# Finding a crystal with a wanted net spin moment per atom among crystals of space group R3m

Among 8 crystals of space group R3m, we want one with a net spin moment per atom of 1.234 μB, accepting a deviation of up to 0.040 μB. The candidates are run one by one with PBE in the unnamed plane-wave code. For each candidate, the volume per atom is known from previous calculations, as listed below.

| candidate | volume per atom (Å³) |
|---|---|
| MnHgSe2 | 27.997 |
| Ta3AlCo8 | 12.465 |
| VCrCd2Pt2 | 20.203 |
| GdTlTeSe | 32.976 |
| MnGaInO4 | 12.507 |
| Mg2ZnCuO4 | 9.799 |
| CrAgS2 | 18.453 |
| MnZn4Se5 | 23.983 |

Within crystals of space group R3m, earlier results link a larger volume per atom to a larger net spin moment per atom in most cases. This relation shapes the choice of candidates.

We started with GdTlTeSe, which gives 1.750 μB.

That is too high, so the next candidate should have a smaller volume per atom. We chose MnHgSe2, whose volume per atom is 27.997 Å³, and it gives 1.248 μB.

This crystal is the one we were looking for, so the search stops here.